Uniaxial stress of BN (zinc blende) as a function of strain along [111] under uniaxial stress

Target: a uniaxial stress of 13.66 GPa for BN (zinc blende), within 3.00 GPa. Setting varied: strain along [111] under uniaxial stress. Method: PBEsol in GPAW. For this question, the choice is limited to -3, -1.5, +1.5 and +3 %, since those are the only settings at which runs are possible.

The first run, at -1.5 %, gives -15.43 GPa. At this point the result is too low. It is known that more stretching needs more tensile stress. Following that, the next run uses +3 %, and the value there is 26.88 GPa.

A linear estimate from the last two runs puts the target near +1.6 %. We run at +1.5 %, the closest available setting, and get 14.14 GPa. That result is close enough to the target, and the search ends.